**Finding the strain along [001] under uniaxial stress that gives AlCu (C2/m) a target density**

Calculations with r2SCAN in VASP are used to find at which strain along [001] under uniaxial stress the density of AlCu (C2/m) comes to 5.360 g/cm³, within 0.007 g/cm³. The choice of setting is limited to 0, +1.5, +3 and +4.5 %.

The search begins at 0 %, which gives 5.497 g/cm³.
The last result is too high, and stretching a crystal usually lowers its density. The next setting is +1.5 %. It yields 5.452 g/cm³.
A linear estimate from the last two runs puts the target near +4.6 %. We run at +4.5 %, the closest setting, and get 5.362 g/cm³.
This lies within the tolerance. The search stops here, after three runs.